Finding the biaxial strain in the (001) plane that gives ZrN (rock salt) a chosen Fermi velocity

For ZrN (rock salt), we search for the biaxial strain in the (001) plane that gives a Fermi velocity of 9.738 ×10⁵ m/s, within 0.040 ×10⁵ m/s, using PBEsol+SOC as implemented in GPAW 26.7.0. All crystal structures are relaxed beforehand with r2SCAN. We compute this quantity only at -1.2, 0, +1.2 and +2.4 %.

Starting at 0 %, we obtain a value of 10.060 ×10⁵ m/s. Being too high, this result needs a second run to indicate the direction. At −1.2 %, we obtain 10.149 ×10⁵ m/s. Since the step points in the wrong direction, we reverse and calculate at +2.4 %, which gives 9.656 ×10⁵ m/s. The runs at 0 % and +2.4 % enclose the target. A run at +1.2 %, in between, gives 9.845 ×10⁵ m/s. No setting meets the tolerance. The target of 9.738 ×10⁵ m/s lies between the results for the neighbouring settings +1.2 % and +2.4 %, but neither falls close enough. The closest is +2.4 %, with 9.656 ×10⁵ m/s, and a straight line between the two results reaches the target at about +1.9 %.